The task is to find, among 12 crystals that contain antimony, a crystal with a mean nearest-neighbour distance of 2.545 Å, give or take 0.030 Å. We compute the candidates one by one with r2SCAN+D3(BJ) in VASP 6.6.1. Each candidate's mean atomic mass is given here:

```
candidate	structure	mean atomic mass (u)
Bi2Sb2Te5Se	R3m	138
InBSbAs	R3m	81
Ga6SbAs5	P3m1	76
Al3SbAs2	P3m1	59
AlB2Sb3	P-3m1	69
Bi2Sb2Se3	R-3m	128
AlInSbP	R3m	74
Al3B5Sb8	P3m1	69
Sb2I2F11	C2	47
Sb2TeSe2	C2/m	106
Ga5Sb3As2	R3m	86
BiSbTe3	R3m	143
```

Earlier results show a trend for crystals that contain antimony. A higher mean atomic mass usually comes with a larger mean nearest-neighbour distance. We choose candidates with this in mind.

The search begins with BiSbTe3. The result is 3.060 Å.

Too high. Next is Ga5Sb3As2, whose mean atomic mass is lower, at 86 u. The result is 2.531 Å.

This crystal is the one we were looking for.